The question is which of 11 crystals of space group R3c has a maximum zone-centre phonon frequency without LO shift of 226.3 cm⁻¹, within 20.0 cm⁻¹. The maximum zone-centre phonon frequency without LO shift is calculated for one candidate at a time with MACE-MPA-0 in MACE. The following table gives, for each candidate, the volume per atom taken from earlier calculations.

| candidate | volume per atom (Å³) |
|---|---|
| AlGaO3 | 9.31 |
| AlBiSe3 | 25.66 |
| TaAgS3 | 20.31 |
| LiBiO3 | 12.11 |
| CrInO3 | 11.52 |
| FeSbO3 | 13.85 |
| LiTaSe3 | 22.40 |
| ZrCdO3 | 13.52 |
| ZnSiSe3 | 21.33 |
| ScAlO3 | 10.02 |
| VGaO3 | 10.36 |

Earlier results show a trend for crystals of space group R3c: those with a larger volume per atom mostly have a lower maximum zone-centre phonon frequency without LO shift. Candidates are chosen with this in mind.

The first calculation concerns CrInO3. Its maximum zone-centre phonon frequency without LO shift comes out at 665.7 cm⁻¹.

To bring the result down, a candidate with a larger volume per atom is needed. The next calculation is for AlBiSe3, with a volume per atom of 25.66 Å³, and gives 238.9 cm⁻¹.

This result, 238.9 cm⁻¹ for AlBiSe3, satisfies the target, and the search concludes.